Screening crystals of space group P-43m that contain selenium by Grüneisen parameter

Among 16 crystals of space group P-43m that contain selenium, we seek one whose Grüneisen parameter is 0.554, to within 0.030. Runs in VASP 6.6.1 with PBEsol give the Grüneisen parameter candidate by candidate.

Earlier calculations supply the Debye temperatures listed here for all candidates.

| candidate | elastic Debye temperature (K) |
|---|---|
| Cd4SeS3 | 209.21 |
| ZnCd3Se4 | 201.46 |
| ZnHg3Se4 | 166.30 |
| Zn3BeSe4 | 305.80 |
| ZnBe3Se4 | 390.03 |
| Hg4SeS3 | 158.01 |
| Mg3ZnSe4 | 243.90 |
| Mg4Te3Se | 194.04 |
| Zn3CdSe4 | 243.99 |
| Be4Se3S | 494.76 |
| Zn4SeS3 | 332.19 |
| Cd4Se3S | 188.40 |
| Na7LiSe4 | 264.30 |
| Zn3HgSe4 | 225.90 |
| NbCu3Se4 | 246.60 |
| NaLi7Se4 | 345.72 |

In crystals of space group P-43m that contain selenium, a higher Debye temperature usually comes with a larger Grüneisen parameter, according to earlier results. The search relies on this.

1. The candidate Mg4Te3Se goes first and gives 0.412.
2. The value is too low. Next comes Mg3ZnSe4, with a higher Debye temperature of 243.90 K, and it gives 0.528.

This crystal is the one the search looks for, and the search ends after two runs.